From 9 crystals of three elements, a crystal with a minimum direct gap of 2.70 eV, within 0.06 eV, was sought. Each candidate was calculated individually with rVV10 in the unnamed code. For each candidate, the mean nearest-neighbour distance was already available from earlier calculations and is listed here.

| candidate | mean nearest-neighbour distance (Å) |
|---|---|
| Sc2AlN3 (P-3m1) | 2.18 |
| Ge2TeSe (Pmc2_1) | 2.67 |
| W3Te5Se (Cm) | 2.68 |
| B2AsN (Amm2) | 1.62 |
| WMo3Te8 (P-6m2) | 2.77 |
| CdSnO2 (Cm) | 2.20 |
| ZnSi2H6 (P2_1/c) | 1.60 |
| MgSnO2 (P4mm) | 2.07 |
| Zn2Al2Se5 (P-3m1) | 2.48 |

For crystals of three elements, previous results indicated that a larger mean nearest-neighbour distance was mostly accompanied by a smaller minimum direct gap. This trend was used to choose the next candidate.

The search began with B2AsN, which gave 0.78 eV. Since the value fell short of the target, the next candidate had a smaller mean nearest-neighbour distance. This was ZnSi2H6 (1.60 Å), which gave 2.74 eV. With this result, the crystal that was looked for had been found.